**A screen of crystals that contain copper by formation energy**

This page records a search among 10 crystals that contain copper for a formation energy of −0.52 eV/atom (tolerance 0.03 eV/atom). Each candidate was calculated individually with PBEsol as implemented in VASP.

Earlier calculations provide the mean nearest-neighbour distance for every candidate, as given in the following table.

| candidate | mean nearest-neighbour distance (Å) |
|---|---|
| CoCu3 (R-3m) | 2.4888 |
| CdCu2SnO4 (Imm2) | 1.9865 |
| RbTiCuN2 (P-4m2) | 2.1890 |
| Mg3CdCu8 (P-4m2) | 2.5850 |
| Al8Co3NiCu3Pt (Pmm2) | 2.4863 |
| KCuTe (P4/nmm) | 2.9175 |
| CuW2O6 (Fm-3m) | 2.0046 |
| ZrTlCuN2 (P-4m2) | 2.2589 |
| Cu5Pt (C2/m) | 2.5154 |
| NaCuH2S2 (Pm) | 1.7183 |

Within crystals that contain copper, the mean nearest-neighbour distance and the formation energy have mostly risen together in earlier results, those with a larger mean nearest-neighbour distance having a higher formation energy. The next candidate is chosen accordingly.

The first candidate is CdCu2SnO4, whose formation energy comes out as −0.74 eV/atom. As the result falls short of the target, the search moves to a larger mean nearest-neighbour distance. The next candidate, RbTiCuN2 (2.1890 Å), yields −0.65 eV/atom. The last two results define a straight line. It reaches the target at a mean nearest-neighbour distance of about 2.4815 Å. Among those left, Al8Co3NiCu3Pt is closest, at 2.4863 Å, and gives −0.52 eV/atom. The result falls within the tolerance, so this crystal is the one that was looked for, and the search ends after three runs.